Volume per atom of Ti2SnO6 (C2) as a function of biaxial strain in the (001) plane

The task is to find the biaxial strain in the (001) plane at which the volume per atom of Ti2SnO6 (C2) reaches 18.73 Å³, within 0.03 Å³. PBEsol calculations in the unnamed code provide the answer. The available runs cover 0, +0.5, +1 and +1.5 % and no settings in between.

A first calculation at +0.5 % returns 18.96 Å³. The current result is too high, and stretching a crystal usually gives it more volume. The search therefore tries 0 % next and obtains 18.75 Å³. That result meets the tolerance, and the search ends after two runs.